The Poisson's ratio of ZnCd2Te3 (Cc) depends on the share of Cd replaced by Hg. We look for the share of Cd replaced by Hg at which it equals 0.326, within 0.001. All runs use Stillinger-Weber in LAMMPS. Only the settings 25, 50, 75 and 100 % are available for the calculations.

Start with a run at 25 %. This gives 0.317. A first result below the target at the outermost setting leaves only one direction open. The search therefore turns to 75 % and finds 0.334. From the last two points, a straight line predicts the target at roughly 51 %. We choose 50 %, which is closest. The result is 0.326. This is within the tolerance. The search ends here.